Here we're looking for the biaxial strain in the (001) plane that gives Na4SeS (P4/mmm) a minimum optical phonon frequency of 116.93 cm⁻¹, within 0.50 cm⁻¹. The calculations are done with PBEsol in Quantum ESPRESSO. The runs are limited to -2, -1, 0, +1 and +2 %, with nothing in between.

At +2 %, the result is 105.84 cm⁻¹. Here the first run already used the outermost setting and landed too low. With only one side left to try, we take +1 %, and the result is 109.14 cm⁻¹. A linear estimate based on the last two runs says about -1.4 %. The nearest setting we have is -1 %, giving 115.94 cm⁻¹. That moved us toward the target but not all the way, so we push on to -2 %. It gives 117.19 cm⁻¹. This is close enough to 116.93 cm⁻¹, within the tolerance, so the search is done after four runs.